Which of 11 crystals of three elements has an effective electron mass of 0.917 mₑ, within 0.030 mₑ? The effective electron mass is calculated with PBE+U in VASP 6.6.1, one candidate at a time. Atomic positions and cells were first relaxed with PBE.

Earlier calculations give the minimum direct gap of each candidate:

```
candidate        minimum direct gap (eV)
Mg3Zn2O5 (R-3m)                    2.849
YGaO3 (R3c)                        3.550
GeSn3O8 (Pmmm)                     0.542
ZnSiN2 (P2_1/c)                    3.366
CuAgBr2 (R3m)                      1.184
Co7AgO8 (R-3m)                     1.993
Be2Cd3S5 (R3m)                     1.610
Ti2N2O (Cmc2_1)                    2.387
Ta3SbO10 (Pmm2)                    1.617
ScAlO3 (R-3c)                      3.943
Hf3GeO8 (Pmmm)                     1.406
```

The choice is guided by earlier results for crystals of three elements: where the minimum direct gap is larger, the effective electron mass is mostly larger as well.

First: GeSn3O8. Result: 0.164 mₑ. The result falls short of the target, so a crystal with a larger minimum direct gap follows. Co7AgO8, with 1.993 eV, gives 0.764 mₑ. By a straight line through the two latest results, the target lies near a minimum direct gap of 2.363 eV. Ti2N2O, at 2.387 eV, is nearest and gives 0.937 mₑ. The result lies within the tolerance, so this is the crystal being sought.